We seek, among 10 films with (100) faces that contain oxygen, a crystal whose work function is 5.945 eV, to within 0.100 eV. Candidates are calculated one after another with r2SCAN in the unnamed plane-wave code.

The following table gives the mean nearest-neighbour distance of the candidates. The values come from earlier calculations.

<table>
<tr><th>candidate</th><th>crystal structure</th><th>film</th><th>mean nearest-neighbour distance (Å)</th></tr>
<tr><td>Ba2IrO4(100)</td><td>I4/mmm</td><td>8.0 Å</td><td>2.18</td></tr>
<tr><td>NbWO4(100)</td><td>Cmmm</td><td>3.5 Å</td><td>1.94</td></tr>
<tr><td>Ba2CoAg2Se2O2(100)</td><td>I4/mmm</td><td>6.0 Å</td><td>2.41</td></tr>
<tr><td>Ba4Sr8As6O3(100)</td><td>–</td><td>7 Å, Ba at the surface</td><td>2.75</td></tr>
<tr><td>Co3Pd2PtO6(100)</td><td>–</td><td>13 Å, O at the surface</td><td>1.86</td></tr>
<tr><td>VO2(100)</td><td>Pnma</td><td>18.5 Å</td><td>1.83</td></tr>
<tr><td>Co3Pd2PtSeO5(100)</td><td>–</td><td>13 Å, Se at the surface</td><td>1.94</td></tr>
<tr><td>Sr2FeCuSO3(100)</td><td>P4/nmm</td><td>9.6 Å</td><td>2.15</td></tr>
<tr><td>TiNbO4(100)</td><td>Cmmm</td><td>16.6 Å</td><td>1.93</td></tr>
<tr><td>Ca2CuO3(100)</td><td>Immm</td><td>9.7 Å</td><td>2.01</td></tr>
</table>

Among films with (100) faces that contain oxygen, a larger mean nearest-neighbour distance has in earlier results mostly gone together with a smaller work function. The search draws on this tendency.

Starting with TiNbO4(100), we obtain 4.665 eV.

The value lies below the target. A smaller mean nearest-neighbour distance is called for, and VO2(100), at 1.83 Å, gives 5.951 eV.

With this result the target is met within the tolerance. This crystal is the answer, and the search took two runs.